The aim is to find, among 10 films that contain germanium, a crystal whose ionisation energy is within 0.200 eV of 8.412 eV. Each candidate is calculated in turn with r2SCAN in VASP 6.6.1.

Previously calculated band gaps of the candidates are given in the table below.

| candidate | crystal structure | film | band gap (eV) |
|---|---|---|---|
| Li2GePbS4(100) | I-42m | 9.7 Å | 2.2 |
| GeO2(110) | rutile | 6.3 Å | 2.6 |
| SiGe(110) | zinc blende | 21.8 Å, H-capped | 1.0 |
| GeSnO4(100) | P-42_1m | 4.6 Å | 3.2 |
| MgGeSb2(11-20) | P3m1 | 8.9 Å | 0.2 |
| GeSnTeSe(11-20) | R3m | 8.4 Å | 1.0 |
| SiGeSn(11-20) | P3m1 | 8.3 Å, H-capped | 1.3 |
| ZnGeN2(11-20) | R3m | 4.8 Å | 0.8 |
| Si3Ge(100) | Pmn2_1 | 5.9 Å, H-capped | 2.4 |
| Ge4SnTe4Se(11-20) | R3m | 8.4 Å | 0.9 |

Previous results for films that contain germanium link a larger band gap mostly to a higher ionisation energy, and the choice is based on this.

We start with SiGeSn(11-20), whose ionisation energy comes out as 4.636 eV.

This is too low, so a crystal with a larger band gap follows: GeO2(110) (2.6 eV), which gives 8.470 eV.

It is thus the crystal sought, identified after two runs.